**Density of C (diamond) tuned by share of C replaced by Si**

Goal: a density of 3.5 g/cm³ (within 0.1 g/cm³) for C (diamond), to be reached by adjusting the share of C replaced by Si. All runs used PBEsol in VASP. Runs were possible only at 0, 25, 50, 87.5 and 100 %.

A first calculation at 87.5 % gave 2.5 g/cm³. Since the value was too low and one run gave no direction, the next run was placed at 50 %. Result: 3.2 g/cm³. The last two results, joined by a straight line, put the target near 34 %. The next run was at 25 %, the closest available, and gave 3.3 g/cm³. Still short of the target after a step in the right direction, so the setting was moved on to 0 %. Result: 3.5 g/cm³. This result was close enough to the target of 3.5 g/cm³, within the tolerance, and the search was finished.